Sought among 10 crystals that contain indium: an elastic constant C33 of 54.61 GPa, within 7.00 GPa. Candidates are calculated one at a time with PET-OMAD-S in UPET. Each candidate's mean nearest-neighbour distance is already known from earlier calculations:

| candidate | mean nearest-neighbour distance (Å) |
|---|---|
| In2AuSn2 (I4/mmm) | 3.1055 |
| InB2SbP2 (P3m1) | 2.1463 |
| LuInN2 (P3m1) | 2.1639 |
| ZnAlInSe4 (I-4) | 2.4467 |
| NbInC2 (P6_3mc) | 2.0532 |
| Zr4AlIn (P-6m2) | 2.8662 |
| In4As3P (R3m) | 2.6010 |
| GaIn2Sb3 (P3m1) | 2.7340 |
| ScInN2 (R3m) | 2.1043 |
| BaIn2 (P4/nmm) | 3.2333 |

For crystals that contain indium, earlier results link a larger mean nearest-neighbour distance mostly to a lower elastic constant C33. The choice of candidates follows this.

First candidate: GaIn2Sb3, 83.83 GPa.

The value is above the target, so the next candidate has a larger mean nearest-neighbour distance. This is Zr4AlIn (2.8662 Å), which gives 190.62 GPa.

The result for Zr4AlIn runs against the rule of thumb, showing that more than mean nearest-neighbour distance matters. The search continues. To lower the result, BaIn2 is chosen for its larger mean nearest-neighbour distance of 3.2333 Å. It gives 45.88 GPa.

Linear estimate for mean nearest-neighbour distance: about 3.2112 Å. Next In2AuSn2, the nearest remaining at 3.1055 Å: 59.13 GPa.

This crystal is the one looked for, and the search ends here.